At which share of In replaced by Al does the volume per atom of In4Sb3As (P-43m) reach 28.09 Å³, within 0.30 Å³? We answered this with calculations using MACE-MPA-0 in MACE 0.3.16. Calculations are available only at 0, 25, 50, 75 and 100 %, so the answer is limited to these settings.

At 0 %, the starting point, the result is 34.52 Å³.
With the first run at an extreme setting giving too high a value, there was only one way to go, and 50 % was run next, giving 31.11 Å³.
A linear estimate from the last two runs points to about 94 %. We used 100 %, as near to this as possible, and found 28.11 Å³.
The result falls within the tolerance, so no further runs are needed. In total the search took three runs.